Adjusting the pressure to set the lattice parameter c of Ge2TeS (Cm)

We sought the pressure at which Ge2TeS (Cm) had a lattice parameter c of 12.79 Å, within 0.04 Å, and answered the question with PET-MAD-S 1.6 in UPET. Calculations could be performed at 0, 2, 4, 6 and 8 GPa, and at these settings alone.

The first run, at 0 GPa, gave 13.44 Å.

So far the result had been too high. It is known that pressure usually shortens the lattice parameters. The search therefore moved to 2 GPa, and this gave 13.17 Å.

By a linear estimate through the last two points, the target lay at about 4.8 GPa. At 4 GPa, the nearest setting that could be used, the result was 12.97 Å.

A linear estimate from the last two runs placed the target near 5.8 GPa. The run was made at the nearest available setting, 6 GPa, and gave 12.81 Å.

The result was therefore close enough to the target of 12.79 Å, and no further runs were made.